### Search over biaxial strain in the (11-20) plane for a chosen volume per atom of GeSnTe2 (R-3m)

The task is to find the biaxial strain in the (11-20) plane at which the volume per atom of GeSnTe2 (R-3m) reaches 30.36 Å³, within 0.08 Å³. Calculations with MACE-MPA-0 in MACE answer this. Calculations are available only at -2, -1, 0, +1 and +2 %.

Run 1 is at 0 % and gives 29.76 Å³. A result that is too low calls for a change of setting. The change is chosen because stretching a crystal usually gives it more volume. +2 % is taken next. It yields 30.54 Å³. The runs at 0 % and +2 % lie on either side of the target. A run at +1 % follows. Its result is 30.15 Å³. Between +1 % and +2 % there is no further setting. Their results enclose the target of 30.36 Å³. Neither lies within the tolerance. +2 % is closest, with 30.54 Å³. The target would be reached at about +1.5 % on a straight line.

The table below lists all runs described above, in the order in which they were made.

```
strain (%)  volume per atom (Å³)
0                          29.76
2                          30.54
1                          30.15
```